The aim here is to find the strain along [001] under uniaxial stress at which the volume per atom of MnCu5 (P2/m) reaches 12.391 Å³, within 0.007 Å³. This is done with calculations using PBE in VASP. It should be kept in mind that runs are possible only at 0, +0.75, +1.5 and +2.25 %.

A first run is made at +2.25 %, and it gives 12.486 Å³. The current result is too high. From physics it is known that stretching a crystal usually gives it more volume. Following this, the next run used +0.75 % and gave 12.388 Å³. This result is close enough to the target of 12.391 Å³, and the search stops after two runs. If the runs are interpolated, the setting for exactly 12.391 Å³ comes out as about +0.796 %.